## Search among crystals that contain tantalum for a given elastic constant C33

Among 12 crystals that contain tantalum, the search is for one with an elastic constant C33 of 733 GPa within 10 GPa, using PET-OMat-S calculations in UPET, one candidate at a time. Each candidate's mean nearest-neighbour distance, known from earlier calculations, appears in the following table.

| candidate | structure | mean nearest-neighbour distance (Å) |
|---|---|---|
| Ta2NbMoP4 | P3m1 | 2.5167 |
| TaNbGa6 | P4/mmm | 2.7071 |
| Ti2TaRu3 | P4/mmm | 2.6847 |
| Ta2Nb2WSi5 | R-3m | 2.5558 |
| Ti5TaSi2C4 | P-3m1 | 2.2218 |
| TaAl6W | P-6m2 | 2.7763 |
| Ta4CrC5 | R-3m | 2.1921 |
| Ta4W3 | R-3m | 2.7663 |
| TaP | P-62m | 2.4351 |
| TaW2MoCN3 | P3m1 | 2.1816 |
| Ta3Nb2C5 | R-3m | 2.2356 |
| TaWMoP3 | P3m1 | 2.4783 |

Among crystals that contain tantalum, a larger mean nearest-neighbour distance has mostly gone with a lower elastic constant C33 in earlier results. The choice of candidates follows this trend.

The first candidate is TaNbGa6, with an elastic constant C33 of 246 GPa. The value lies below the target, so the search turns to a smaller mean nearest-neighbour distance and takes TaW2MoCN3, at 2.1816 Å. This gives 727 GPa. That value lies close enough to 733 GPa, and this crystal ends the search after two runs.